On locating a prescribed maximum gap near the Fermi level among indium-doped crystals

One of 13 indium-doped crystals with a maximum gap near the Fermi level of 2.989 eV, within a tolerance of 0.100 eV, is sought. The candidates are calculated in turn with r2SCAN+rVV10, using the unnamed plane-wave code. From earlier calculations, the change in volume per atom is known for each of the candidates. The table below gives these values.

```
candidate   crystal structure                      defect  change in volume (%)
Mg2SiO4                spinel  In-doped, cell of 56 atoms                 2.533
MgGa2O4                  Imma  In-doped, cell of 56 atoms                 1.476
BP                zinc blende  In-doped, cell of 54 atoms                 3.732
GeSb2Te4                  R3m  In-doped, cell of 28 atoms                -0.886
MgZnGeSnO6                 R3  In-doped, cell of 40 atoms                 2.860
Si3Ge11                    Cm  In-doped, cell of 28 atoms                 1.591
Zn2Cd2SeS3                R3m  In-doped, cell of 32 atoms                 1.122
Mg3BN3               P6_3/mmc  In-doped, cell of 56 atoms                 2.384
AlAgHg2S4               I-42m  In-doped, cell of 32 atoms                 0.940
Cu2ZnSnS4              Pmn2_1  In-doped, cell of 32 atoms                -0.024
ZnMoO4                   P2/c  In-doped, cell of 24 atoms                 2.608
TiO2                     Pnma  In-doped, cell of 24 atoms                 4.074
Zn3CdO4                    Cm  In-doped, cell of 32 atoms                 2.200
```

Earlier results for indium-doped crystals show that those with a larger change in volume per atom mostly have a larger maximum gap near the Fermi level. This is used to guide the choice of candidates.

A value of 2.571 eV results for In-doped ZnMoO4, the first candidate. This result is too low, so a crystal with a larger change in volume per atom is taken next: In-doped MgZnGeSnO6, with a change in volume per atom of 2.860 %. It gives 2.811 eV. The value is too low. The next candidate is therefore In-doped BP, whose change in volume per atom is larger, at 3.732 %, and for which 1.097 eV is obtained. The result obtained for In-doped BP does not follow the expected trend and moves away from the target. Hence the change in volume per atom is not all that counts, and additional candidates are calculated. A crystal with a larger change in volume per atom is needed because the last value is too low. The choice falls on In-doped TiO2 (change in volume per atom 4.074 %), which gives 2.924 eV. The target of 2.989 eV is met within the tolerance, and the search among the crystals ends here.